The volume per atom of SrIr2 (cubic Laves) is to be brought to 19.37 Å³, within 0.03 Å³, by choosing the biaxial strain in the (001) plane. Calculations use MACE-MPA-0 in MACE. Only the settings -1, 0, +1 and +2 % are available for calculation.

Starting at +2 %, the result is 19.75 Å³.

The last result was too high. The relevant physical fact is that stretching a crystal usually gives it more volume. Accordingly, +1 % was chosen next. This run gave 19.56 Å³.

A linear estimate from the last two runs places the target near 0.0 %. The run at 0 %, the nearest available setting, gives 19.38 Å³.

This result matches the target of 19.37 Å³ within the tolerance. The search ends here, after three runs.